A worked example: screening crystals that contain gallium by band gap

Which of these 10 crystals that contain gallium has a band gap of 1.006 eV, to within 0.070 eV? To find out, we calculate the band gap for one candidate at a time, using r2SCAN in VASP. The table below lists the mean nearest-neighbour distance of each candidate, known from earlier calculations.

```
candidate           mean nearest-neighbour distance (Å)
YGa2 (P6/mmm)                                      2.67
GaSb (I-4m2)                                       2.84
AlGa2InAs4 (P-4m2)                                 2.48
Ga2AsBr (Pmn2_1)                                   2.46
GaAlSb2 (C222)                                     2.81
Nb12Al2GaSn (Fm-3)                                 2.64
Ga2In2SbAs3 (Cm)                                   2.55
Sc3GaO6 (R3)                                       2.02
Al2GaIn3As6 (Pm)                                   2.50
ScGaAg2S4 (I-42m)                                  2.38
```

Let us use what is already known about crystals that contain gallium. For these crystals, earlier results show that a larger mean nearest-neighbour distance mostly comes with a smaller band gap, and this helps us decide which candidate to try.

We begin the search with Ga2In2SbAs3. The result is 0.000 eV. Too low, so next comes ScGaAg2S4 with a smaller mean nearest-neighbour distance of 2.38 Å, giving 1.716 eV. The last two results define a straight line, and that line meets the target at a mean nearest-neighbour distance of about 2.45 Å. Of the remaining candidates, Ga2AsBr, with 2.46 Å, is the best match. It gives 1.048 eV. This lies close enough to 1.006 eV, so the search ends with this crystal after three runs.